The goal is the number of layers at which BN (R3m) has a band gap of 4.527 eV, to within 0.030 eV. Each run uses LDA in PySCF. The structures were relaxed beforehand with rev-vdW-DF2. Only 1, 2, 3 and 4 layers are open to calculation.

The first setting tried is 2 layers. It yields 4.339 eV. The value is too low. One run cannot tell the direction. We try 1 layer next and get 4.532 eV. Close enough to the target of 4.527 eV. The search ends after two runs.